Here I looked for the pressure that gives ZrMoCN (R3m) a lattice parameter a of 3.1437 Å, allowing a deviation of 0.0020 Å. All runs used PBEsol in VASP. Keep in mind that we can only run the calculations at 0, 3, 6 and 12 GPa, so the answer has to be one of those settings.

Starting at 12 GPa, the value is 3.1221 Å. The current result is too low, and pressure usually shortens the lattice parameters. Putting those two together, the next setting to try was 3 GPa. It gave 3.1497 Å. A straight line through the last two runs reaches the target at about 5.0 GPa. The nearest setting available is 6 GPa, which gives 3.1401 Å. The search ends without a match. The target of 3.1437 Å falls between the results for the neighbouring settings 3 GPa and 6 GPa, and both miss it by more than the tolerance. 6 GPa comes closest, with 3.1401 Å. Interpolating linearly, the target would be reached at roughly 4.9 GPa.